# Selecting among crystals that contain nitrogen by transverse speed of sound

The aim is to identify one of 9 crystals that contain nitrogen with a transverse speed of sound of 3.59 km/s, accurate to 0.06 km/s, and PET-MAD-S 1.6 calculations in UPET 0.3.1 are carried out candidate by candidate.

The following table records the mean atomic mass, already known for every candidate.

```
candidate  structure  mean atomic mass (u)
ZrTi2NbN4       Cmmm                  42.0
Ga3In2N5          C2                  50.9
Sr3SbN         Pm-3m                  79.7
Ge5SnN8         R-3m                  42.4
ZrHfN2      P6_3/mmc                  74.4
ZrW2N3        Cmc2_1                  83.5
RuWN          P4/nmm                  99.6
ZrWMo2N4        P2/m                  65.4
Zr2NbCN2        Imm2                  52.6
```

The choice of candidates was guided by earlier results for crystals that contain nitrogen, in which a higher mean atomic mass is mostly accompanied by a lower transverse speed of sound.

Beginning with ZrTi2NbN4, one obtains a transverse speed of sound of 4.42 km/s. Because the last value is too high, ZrWMo2N4 is chosen next for its higher mean atomic mass of 65.4 u, yielding 4.12 km/s. The value lies above the target, which points to a candidate whose mean atomic mass is higher. For ZrW2N3, with 83.5 u, the result is 3.62 km/s. The crystal thus satisfies the requirement, and the search concluded after three runs.